This memo describes a search among 10 films that contain copper for one with a surface energy of 1.20 J/m², within 0.06 J/m². Candidates are calculated one by one with EAM in LAMMPS.

For each candidate, the mean nearest-neighbour distance is already known from previous calculations and is listed below.

<table>
<tr><th>candidate</th><th>crystal structure</th><th>film</th><th>mean nearest-neighbour distance (Å)</th></tr>
<tr><td>CuAg(001)</td><td>P2_1/m</td><td>6.0 Å</td><td>2.5833</td></tr>
<tr><td>Al7Cu(010)</td><td>Cmmm</td><td>5.8 Å</td><td>2.6317</td></tr>
<tr><td>Ni2Cu5(001)</td><td>C2/m</td><td>14.9 Å</td><td>2.5175</td></tr>
<tr><td>Ni2Cu(100)</td><td>I4/mmm</td><td>3.7 Å</td><td>2.4981</td></tr>
<tr><td>Al2Cu(10-10)</td><td>CdI2 type</td><td>7.4 Å</td><td>2.5289</td></tr>
<tr><td>Al2CuAg(100)</td><td>Imm2</td><td>8.7 Å</td><td>2.6833</td></tr>
<tr><td>Al3CuAg(11-20)</td><td>P3m1</td><td>4.3 Å</td><td>2.6075</td></tr>
<tr><td>TiAl2Cu(100)</td><td>Imm2</td><td>5.5 Å</td><td>2.6752</td></tr>
<tr><td>Al3Cu(010)</td><td>R-3m</td><td>8.4 Å</td><td>2.5853</td></tr>
<tr><td>CoCuPt(11-20)</td><td>P3m1</td><td>6.6 Å</td><td>2.5131</td></tr>
</table>

Previous results for films that contain copper suggest that a larger mean nearest-neighbour distance is mostly accompanied by a lower surface energy. The next candidate is chosen on this basis.

1. The initial candidate is Ni2Cu5(001), which gives 2.50 J/m².
2. With the result too high, a candidate with a larger mean nearest-neighbour distance is selected, namely Al7Cu(010) at 2.6317 Å. It yields 1.08 J/m².
3. A straight line through the last two results puts the target at a mean nearest-neighbour distance of about 2.6220 Å. Of the remaining candidates, Al3CuAg(11-20) comes nearest (2.6075 Å), and it gives 1.00 J/m².
4. The result for Al3CuAg(11-20) moved away from the target, contrary to the rule of thumb. This indicates that the mean nearest-neighbour distance is not the sole factor. The search continues. To raise the result, the next crystal has a smaller mean nearest-neighbour distance: CuAg(001), at 2.5833 Å. Its calculation gives 1.13 J/m².
5. The result lies below the target, so Al2Cu(10-10) is taken next because of its smaller mean nearest-neighbour distance of 2.5289 Å. It gives 1.24 J/m².

This is the crystal in question, and no further candidates are examined.